This search concerned the share of Sc replaced by Hf needed for Sc6FeSb2 (P-62m) to reach a lattice parameter c of 3.866 Å, within 0.010 Å. The lattice parameter c was calculated with MACE-MPA-0, using MACE. The calculations were restricted to the settings 0, 16.7, 66.7, 83.3 and 100 %, and no other values were accessible.

A first run was made at 100 % and gave 3.674 Å. At the outermost setting the value was too low. This left the settings on one side only, and of these 66.7 % was taken next. It gave 3.752 Å.

A linear estimate from the last two runs put the target at about 18 %, so the next run was made at the nearest available setting, 16.7 %. It gave 3.869 Å. That value was close enough to 3.866 Å, and no further runs were made. In total the search took three runs.